**Setting the density of HfSiO4 (Fmmm) by variation of biaxial strain in the (100) plane**

The question addressed was at what biaxial strain in the (100) plane the density of HfSiO4 (Fmmm) would be 3.159 g/cm³, with a tolerance of 0.005 g/cm³. It was answered by a series of MACE-MPA-0 calculations in MACE 0.3.16. Runs were possible only at the following settings: -1.2, 0, +1.2 and +2.4 %.

A first calculation was carried out at 0 % and gave 3.124 g/cm³.

The current value was too low, and because stretching a crystal usually lowers its density, the search turned to the side this implied. At -1.2 % the result was 3.157 g/cm³. As this was within the tolerance, the search stopped at that point.